Among crystals that contain titanium, a crystal with the wanted elastic constant C44

The elastic constant C44 of 16 crystals that contain titanium is calculated one by one with PET-OMat-S in UPET until one comes within 5.00 GPa of 28.63 GPa.

Values of the formation energy for all candidates come from earlier calculations and are shown here.

| candidate | formation energy (eV/atom) |
|---|---|
| TiAl5Cu (P4/mmm) | -0.230 |
| HfTiMoN3 (P3m1) | -1.248 |
| SrTiBePb2 (P4/nmm) | -0.017 |
| SrTiCuH6 (F-43m) | -0.064 |
| TiB2 (P6/mmm) | -1.041 |
| TiTaCo2 (P4/mmm) | -0.280 |
| TiNiSi (P-62m) | -0.791 |
| TiAlWC (P-3m1) | -0.405 |
| Zr2Ti5C3N4 (R3m) | -1.371 |
| Ti3NiSi8 (Pm-3m) | -0.127 |
| TiNiIrRu (P4mm) | -0.195 |
| Ti3GaN4 (Pm-3m) | -1.245 |
| HfTi2CN2 (I4/mmm) | -1.475 |
| Ti3Ta3C4N2 (P4mm) | -1.018 |
| TiCuMo (P4/nmm) | -0.165 |
| TiCo2Si2 (I4/mmm) | -0.615 |

Since earlier results for crystals that contain titanium show that those with a higher formation energy mostly have a lower elastic constant C44, the formation energy of each candidate offered a guide to where its elastic constant C44 would lie.

TiAl5Cu is calculated first. Its elastic constant C44 is 47.33 GPa.

The result is too high. Turning to a higher formation energy, the next candidate is SrTiCuH6 (-0.064 eV/atom), which gives 30.10 GPa.

The search ends here, as this crystal is the one that was looked for.